There are 11 crystals that contain sulfur to choose from, and the target is a density of 4.66 g/cm³, within 0.20 g/cm³. Each candidate gets its own PBE calculation in the unnamed code. Already on hand for all candidates is the mean atomic mass, given below.

\begin{tabular}{lrr}
\hline
candidate & structure & mean atomic mass (u) \\
\hline
AgRuS2 & P-4m2 & 68.3 \\
MgCd3S4 & P4/mmm & 61.2 \\
Mg3ZnS4 & P4/mmm & 33.3 \\
MoS & P2\_13 & 64.0 \\
CdS & P1 & 72.2 \\
CdS5 & C2 & 45.5 \\
SnPb5S6 & P4/mmm & 112.3 \\
Be3S & Cu3Au type & 14.8 \\
NaS3 & Cu3Au type & 29.8 \\
EuYS3 & cubic perovskite & 67.4 \\
BeCdS4 & P4/m & 41.6 \\
\hline
\end{tabular}

Previous results offer a hint for crystals that contain sulfur: where the mean atomic mass is higher, the density is mostly higher too.

The first candidate is SnPb5S6, and its density comes out as 6.96 g/cm³.

Above the target, then. Next in line is CdS, chosen for its lower mean atomic mass of 72.2 u, and it gives 4.61 g/cm³.

That matches the target of 4.66 g/cm³, so this crystal is the one sought.